**Locating the strain along [0001] under uniaxial stress at which ZnS (R3m) attains a target volume per atom**

For ZnS (R3m), the strain along [0001] under uniaxial stress required for a volume per atom of 19.700 Å³ within 0.005 Å³ is located by successive Stillinger-Weber runs in LAMMPS 22 Jul 2025. Calculations are available only at the following settings: -1, -0.5, 0, +0.5 and +1 %.

The first run, at 0 %, gives 19.749 Å³. The current value is too high. Since stretching a crystal usually gives it more volume, the next run uses -1 % and gives 19.702 Å³. As this is within tolerance of the target value, no further runs are needed.